## Screening crystals of space group P4/mmm for a target formation energy

Which of 10 crystals of space group P4/mmm has a formation energy of -0.67 eV/atom, within 0.10 eV/atom, is determined by calculating the formation energy of one candidate at a time with MACE-MPA-0 in MACE.

For each candidate, the mean nearest-neighbour distance from earlier calculations is given in the following table.

```
candidate   mean nearest-neighbour distance (Å)
TiAl2Ru3                                   2.62
YbLaTi2O6                                  2.10
Ge4Te3Se                                   2.92
Li6BiAs                                    2.75
BaSiSO2                                    2.25
ZrHfSn2O6                                  2.24
Sr2TiNbO6                                  2.15
KYTi2O6                                    2.10
TiCo2Ir                                    2.62
Co2PdRuSi8                                 2.34
```

For crystals of space group P4/mmm, earlier results indicate that the formation energy is mostly higher where the mean nearest-neighbour distance is larger. This trend is used to select the next candidate.

The first candidate is Sr2TiNbO6, with a calculated formation energy of -3.12 eV/atom.

As the result lies below the target, Li6BiAs is chosen next for its larger mean nearest-neighbour distance of 2.75 Å. It yields -0.59 eV/atom.

This lies within the tolerance, which identifies this crystal as the one sought.